**Searching crystals of space group Pmmm for a target density of states near the Fermi level**

We search 11 crystals of space group Pmmm for a density of states near the Fermi level of 0.30 states/eV per atom, within 0.05 states/eV per atom, calculating one candidate at a time with PBE in VASP 6.6.1.

The table gives the mean atomic mass of each candidate, which we know from the start:

| candidate | mean atomic mass (u) |
|---|---|
| ZrTaSiGe | 93.2 |
| HfMoO4F2 | 47.1 |
| Ni7Pd | 64.7 |
| TiCoCu2 | 58.5 |
| Mn2HgGe | 95.8 |
| Ni2AuIr | 126.6 |
| NbVSiGe | 61.1 |
| MnCoNiPt | 91.9 |
| NbAlB4 | 27.2 |
| BaSrHfNbO6 | 59.2 |
| AgGeB4 | 37.3 |

If we look at earlier results for crystals of space group Pmmm, a higher mean atomic mass mostly comes with a higher density of states near the Fermi level. We choose the next candidate with that in mind.

We try ZrTaSiGe first and find 0.45 states/eV per atom.

That is too high, so we pick a crystal with a lower mean atomic mass: MnCoNiPt, at 91.9 u, which gives 1.22 states/eV per atom.

With MnCoNiPt, we move further from the target instead of closer. So mean atomic mass doesn't decide everything, and we go on. Since we're above the target, we try AgGeB4, with its lower mean atomic mass of 37.3 u. It gives 0.28 states/eV per atom.

So this is the crystal we are looking for, and we stop after three runs.